# Matching a target minimum direct gap among crystals that contain scandium

The search covers 8 crystals that contain scandium. The goal is a minimum direct gap of 0.96 eV, within 0.02 eV. Each candidate is calculated in turn with LDA in PySCF. All calculations start from structures relaxed with r2SCAN+rVV10. The candidates and their known mean atomic mass are as follows:

| candidate | mean atomic mass (u) |
|---|---|
| ScGeBi3S7 (P3m1) | 80.7 |
| ScPbAsBr2 (P-6m2) | 97.4 |
| ScGeBi3Te7 (P3m1) | 136.5 |
| ScGeBi3Se7 (P3m1) | 108.1 |
| ScNbPb2O6 (Pmm2) | 64.8 |
| ScGe2SbTe5 (P3m1) | 105.6 |
| ScPbSbBr2 (P-6m2) | 106.7 |
| ScPbPBr2 (P-6m2) | 88.6 |

Earlier results on crystals that contain scandium give a trend. Where the mean atomic mass is higher, the minimum direct gap is mostly smaller. The choice of candidate follows it.

The first candidate is ScPbAsBr2. Its minimum direct gap comes out at 0.86 eV. The result lies below the target. Next is ScPbPBr2, with a lower mean atomic mass of 88.6 u. It gives 0.97 eV. This crystal is the one sought. No further candidates need checking.